The task is to find the biaxial strain in its plane at which the ionisation energy of MoO3 (single layer) reaches 9.71 eV, within 0.02 eV. We answer this with HSE06@PBE calculations in GPAW. The crystal structures had been relaxed with PBEsol before these calculations. Runs can only be done at the following settings: -1.2, 0, +1.2 and +2.4 %.

The first setting is 0 %, which gives 9.58 eV. The value is below the target, but from a single run we cannot tell the direction. A second run at +1.2 % gives 9.66 eV. Drawing a straight line through the last two results, the target lies near +2.0 %. The nearest available setting, +2.4 %, gives 9.74 eV. No available setting hits the target. The settings +1.2 % and +2.4 % are neighbours, and 9.71 eV falls between their results without either coming close enough. The best we have is +2.4 %, which gives 9.74 eV. Interpolating linearly between them, the target would be reached at about +2.0 %.